Sought: the biaxial strain in the (010) plane that gives SnO2 (Pbcn) a band gap of 2.10 eV, within 0.03 eV. All runs were made with r2SCAN in VASP 6.6.1. The structures used here were obtained beforehand by relaxation with PBEsol. No settings other than -2, -1, 0, +1 and +2 % were considered in the calculations.

At 0 %, the first run yields 1.99 eV. As the value is too low and a single run gives no direction, a further run at +1 % is required. It gives 1.83 eV. By a linear estimate from the last two runs, the target lies at about -0.7 %. The run is made at the nearest available setting, -1 %, and gives 2.11 eV. The deviation from the target is within the tolerance. The search was therefore closed.